## A target elastic constant C11 sought across crystals that contain tellurium

The question considered is which of 14 crystals that contain tellurium reaches an elastic constant C11 of 116.4 GPa, with a tolerance of 2.0 GPa. The elastic constant C11 is computed candidate by candidate, with LDA in GPAW.

Earlier calculations give the following values of volume per atom for the candidates.

```
candidate	volume per atom (Å³)
Na2Zn3Te4 (P-43m)	28.131
ZnCdTe2 (P-4m2)	29.517
Cu3SbTe4 (P-43m)	23.015
Cd2TeSe (P3m1)	29.718
MgZnCd2Te4 (I-4)	30.883
BeTe (zinc blende)	21.433
GeTe (R3m)	25.324
Ga2TeSe (P6_3mc)	26.213
MgHg2Te3 (I-4m2)	32.864
GaTe (rock salt)	23.701
ZnHg3Te4 (P-4m2)	31.464
GeTe (rock salt)	24.960
BeCd2Te2S (I-4m2)	25.668
ZnHgTeSe (R3m)	27.218
```

In earlier results for crystals that contain tellurium, the elastic constant C11 was mostly lower when the volume per atom was larger. This tendency is used to select among the candidates.

For GeTe (rock salt), the first crystal calculated, the elastic constant C11 is 186.0 GPa. The value is above the target. Next comes a crystal with a larger volume per atom: ZnHg3Te4, at 31.464 Å³. Its result is 76.0 GPa. On a straight line through the last two points, the target corresponds to a volume per atom of approximately 29.075 Å³. The nearest remaining crystal, ZnCdTe2 (29.517 Å³), gives 82.6 GPa. This result is too low. A crystal with a smaller volume per atom is therefore next. This is Ga2TeSe, with a volume per atom of 26.213 Å³. It gives 86.1 GPa. Since the result is below target, GeTe (R3m) is chosen for its smaller volume per atom of 25.324 Å³. It gives 115.6 GPa. The result is close enough to 116.4 GPa, so this is the crystal that was looked for. The search took five runs.